# Biaxial strain in the (10-10) plane and the volume per atom of CoNiSi4 (R-3m)

The task is to find the biaxial strain in the (10-10) plane at which CoNiSi4 (R-3m) has a volume per atom of 12.892 Å³, within 0.009 Å³. The runs use SevenNet-l3i5 in SevenNet 0.13.0. Only the following settings are available: -1, -0.5, 0, +0.5 and +1 %.

A first calculation at 0 % yields 12.982 Å³. Because stretching a crystal usually gives it more volume and the current value is too high, the next setting to try is -0.5 %. This yields 12.940 Å³. The last two runs define a straight line. It hits the target near -1.07 %. The run at -1 %, the nearest setting, gives 12.897 Å³. That meets the tolerance, and the search stops after three runs.